At what pressure is the volume per atom of ZnTe (P6_422) 24.33 Å³, to within 0.10 Å³? We find out with r2SCAN calculations in VASP. Runs are possible only at 0, 2, 4, 6 and 8 GPa.

At 0 GPa, the first result is 25.88 Å³.

Because pressure lowers the volume per atom, a value that is too high calls for a step toward 2 GPa. That run yields 25.04 Å³.

A straight line through the last two results puts the target at roughly 3.7 GPa. At 4 GPa, the nearest setting available, the value is 24.32 Å³.

This meets the target of 24.33 Å³ within the tolerance, and the search stops.